Going through crystals of four elements to match a band gap

Let's search 13 crystals of four elements for one whose band gap comes to 1.751 eV, within 0.100 eV, calculating one candidate at a time with LDA in GPAW. Just so it's clear where the structures come from, they had been relaxed with r2SCAN beforehand, not with the method used for these values. For every candidate, we already know the mean atomic mass, listed here:

| candidate | structure | mean atomic mass (u) |
|---|---|---|
| TaRuPb2O6 | P4/mmm | 79.2 |
| GeBi2Te2S2 | Imm2 | 115.7 |
| MgHfAl2O6 | P4/mmm | 35.3 |
| Al2CuAgTe4 | I-4 | 92.0 |
| Zr3Ru2MoSi3 | Amm2 | 72.9 |
| Ba2AlOsSe6 | Fm-3m | 96.6 |
| Mg2TiSiO6 | Cm | 22.1 |
| KScTi2O6 | Amm2 | 27.6 |
| InSb2BrO4 | P4/mmm | 62.8 |
| K2TaNbO6 | Pmm2 | 44.8 |
| HfSi3PbO9 | P-6c2 | 43.9 |
| ZrNb2GeO8 | I-42m | 39.8 |
| Zn3CdSeS3 | R3m | 60.5 |

Because earlier results for crystals of four elements show a higher mean atomic mass mostly paired with a smaller band gap, the mean atomic mass guides which candidate to try.

Starting with Zr3Ru2MoSi3, we get a band gap of 0.000 eV.

This undershoots. The search turns to MgHfAl2O6, whose mean atomic mass is lower at 35.3 u. The result is 2.164 eV.

A linear estimate from the last two results suggests a mean atomic mass of roughly 42.5 u. The nearest remaining candidate is HfSi3PbO9, with 43.9 u, and it gives 3.532 eV.

So HfSi3PbO9 is a step the wrong way, which tells us there's more to this than the mean atomic mass. Since the value is too high, we turn to InSb2BrO4, with a higher mean atomic mass of 62.8 u. The result is 0.877 eV.

A straight line through the last two results puts the target at a mean atomic mass of about 56.6 u. Of the candidates left, Zn3CdSeS3 is nearest, at 60.5 u, and gives 1.240 eV.

Below the target. Next is K2TaNbO6, whose mean atomic mass is lower at 44.8 u, giving 1.741 eV.

So the search is over, since this crystal is the one being looked for.